**Search over pressure for a set lattice parameter c of NbAlO4 (P-4m2)**

The question is which pressure brings the lattice parameter c of NbAlO4 (P-4m2) to 5.15 Å, within 0.01 Å. Calculations with PBE in Quantum ESPRESSO 7.5 answer it. The available settings are 0, 2, 4, 6 and 8 GPa. No others can be run.

Starting at 0 GPa yields 5.21 Å. The value so far is too high. It is known that pressure usually shortens the lattice parameters. This points to 4 GPa. The run there gave 5.15 Å. The value falls inside the tolerance. The search took two runs in all.